The aim is to identify, among 11 crystals that contain strontium, one with a longitudinal speed of sound of 3.7 km/s (within 0.2 km/s), calculating candidates one after another with PBE in GPAW.

Earlier calculations provide the mean nearest-neighbour distance of each candidate, as given in the table below.

| candidate | structure | mean nearest-neighbour distance (Å) |
|---|---|---|
| Sr2HfPbO6 | Fm-3m | 2.26 |
| BaSrCl4 | Pmmn | 3.07 |
| SrS | rock salt | 3.03 |
| Sr2Ta2O7 | Fd-3m | 2.10 |
| BaSrPb6 | Fm-3m | 3.60 |
| Sr2CaO3 | P-3m1 | 2.53 |
| Sr2TiSnO6 | Fm-3m | 2.15 |
| SrHg | CsCl type | 3.49 |
| BaSrZr2O6 | Fm-3m | 2.27 |
| BaSrZr2O6 | P4/mmm | 2.26 |
| SrPb3Te4 | Pm-3m | 3.30 |

Among crystals that contain strontium, a larger mean nearest-neighbour distance has mostly gone with a lower longitudinal speed of sound in earlier results, and the choice of candidates follows this trend. To begin, Sr2Ta2O7 is taken, giving a longitudinal speed of sound of 6.3 km/s. The value lies above the target. The search therefore moves to SrS, whose mean nearest-neighbour distance of 3.03 Å is larger, and obtains 5.1 km/s. As the value is above the target, SrHg is chosen next for its larger mean nearest-neighbour distance of 3.49 Å, and it gives 2.6 km/s. Next, SrPb3Te4 is chosen, since its mean nearest-neighbour distance of 3.30 Å lies nearest to 3.29 Å, where a straight line through the last two results meets the target. It gives 3.0 km/s. From a straight line through the two most recent results, the target corresponds to a mean nearest-neighbour distance of roughly 2.97 Å. The nearest remaining candidate, BaSrCl4 (3.07 Å), gives 3.8 km/s. This matches 3.7 km/s within the tolerance, and the search ends with this crystal.